At which biaxial strain in the (001) plane does the density of Sc2GaInN4 (I4/mmm) reach 5.7 g/cm³, within 0.1 g/cm³? Calculations with MACE-MPA-0 in MACE answer this. The runs are limited to -1.5, 0, +1.5 and +3 %.

At 0 %, the first run yields 6.0 g/cm³. The current value is too high. The next setting follows from physics, because stretching a crystal usually lowers its density. We choose +1.5 %. It yields 5.9 g/cm³. The last change was in the right direction. It was too small, so +3 % comes next. It yields 5.7 g/cm³. This result meets the target. The search stops after three runs.